For WTeSe (single layer), the strain along a shortest lattice vector under uniaxial stress was sought at which the mean nearest-neighbour distance equalled 2.6414 Å to within 0.0005 Å. The mean nearest-neighbour distance was calculated with PBE using Quantum ESPRESSO 7.5. The calculations were restricted to 0, +1.5, +3 and +6 %, and no other settings were available.

The search began at +6 %, where the result was 2.6457 Å. The current value was too high, and because stretching a crystal usually moves its atoms apart, the search turned to the side this implied. At +3 % the result was 2.6413 Å. This met the target of 2.6414 Å within the tolerance, and no further runs were made.